We have been working through 9 crystals with the fluorite structure to find one with a minimum direct gap of 5.297 eV, within 0.100 eV, by calculating the minimum direct gap of each candidate in turn with PBEsol in VASP. The table below lists the formation energy of the candidates, taken from calculations carried out earlier.

| candidate | formation energy (eV/atom) |
|---|---|
| SnF2 | -2.2001 |
| RuO2 | -0.9889 |
| SrF2 | -3.9638 |
| CaF2 | -3.9667 |
| BaCl2 | -2.6444 |
| MgF2 | -3.4327 |
| CaBr2 | -2.1305 |
| SrCl2 | -2.5544 |
| PbF2 | -2.3621 |

For crystals with the fluorite structure, previous results indicate that the minimum direct gap tends to be smaller where the formation energy is higher, and the choice of the next candidate followed this trend.

Our starting point was PbF2, for which the calculation gave 4.454 eV.

That was lower than wanted, so the search continued with BaCl2, which has a lower formation energy at -2.6444 eV/atom. Its result was 5.477 eV.

The last two results, joined by a straight line, suggest a formation energy of about -2.5947 eV/atom. The nearest remaining candidate is SrCl2 (-2.5544 eV/atom), for which we found 5.342 eV.

That matches the target of 5.297 eV, and the search was complete.